### The strain along [001] under uniaxial stress at which W3Si5Ge (Fmm2) reaches a set mean nearest-neighbour distance

The task is to find the strain along [001] under uniaxial stress at which the mean nearest-neighbour distance of W3Si5Ge (Fmm2) reaches 2.53 Å, within 0.01 Å. Calculations with r2SCAN in VASP 6.6.1 answer this. Calculations are available only at -3, -2, -1 and 0 %.

The search starts at 0 %. The result is 2.59 Å. A result that is too high calls for a change of setting. The change is chosen because stretching a crystal usually moves its atoms apart. −2 % is taken next. It yields 2.55 Å. The straight line through the last two points gives −3.0 %. The nearest possible setting is −3 %. There the value is 2.53 Å. This value is close enough to the target. The search is complete.